The aim is a minimum direct gap of 2.4 eV (within 0.1 eV) among 12 crystals that contain sulfur. rSCAN calculations in VASP 6.6.1 treat one candidate at a time. Before the present calculations, each structure was relaxed with r2SCAN.

For every candidate, mean atomic mass is known in advance:

| candidate | structure | mean atomic mass (u) |
|---|---|---|
| GaIn3Te2S2 | F222 | 92 |
| NaBiS2 | R-3m | 74 |
| Ba2S3 | I4_1md | 74 |
| ZnSn2Pb3S6 | P4mm | 93 |
| CdPb3S4 | Pmmm | 108 |
| CdZnS2 | Pmn2_1 | 60 |
| HfSnS4 | I-4 | 71 |
| RbPt2S3 | R-3m | 95 |
| LaSO | Cmce | 62 |
| Zn2CdHgS4 | R3m | 72 |
| TiSnS4 | I-4 | 49 |
| ZrSnS4 | I-4 | 56 |

Within crystals that contain sulfur, previous results link a higher mean atomic mass mostly to a smaller minimum direct gap. The next candidate is chosen with this in mind.

1. Starting with CdPb3S4 yields 0.5 eV.
2. Since the value is too low, LaSO is tried next, having a lower mean atomic mass of 62 u. It yields 2.4 eV.

This identifies the crystal sought, which concludes the search.